Finding the strain along [0001] under uniaxial stress that gives CuAuSn2 (P-3m1) a target density

The task is to find the strain along [0001] under uniaxial stress that gives CuAuSn2 (P-3m1) a density of 10.585 g/cm³, to within 0.010 g/cm³. The runs use LDA in VASP. Calculations are available only at the following settings: -3, -1.5, 0, +1.5 and +3 %.

The search begins at 0 %, with a result of 10.445 g/cm³. The value so far is too low. Since stretching a crystal usually lowers its density, the next run moves to -3 %, which gives 10.583 g/cm³. The search is complete, since the result now meets the target of 10.585 g/cm³ within the tolerance. It used two runs.